From 11 crystals of space group Pmm2, a crystal with a density of 2.0 g/cm³, within 0.2 g/cm³, is to be found. Candidates are calculated singly with PBE in the unnamed code. The mean atomic mass, already known for each candidate, is listed below.

```
candidate  mean atomic mass (u)
BaTaH4                       54
GaAs                         72
TlHg3S2                     145
Mg2O                         22
AlGa5As6                     69
B                            11
BiN                         111
Si3C4                        19
Zn3CdTe4                    102
In5Sb3As2                   109
TiAl3                        32
```

The choice is guided by a trend seen in earlier results for crystals of space group Pmm2: the mean atomic mass and the density mostly rise together.

For AlGa5As6, the first candidate, the density comes out as 4.8 g/cm³. This is too high, so a crystal with a lower mean atomic mass is taken next: Si3C4, with 19 u. It gives 2.0 g/cm³. This crystal is therefore the one that was sought, and the search ends.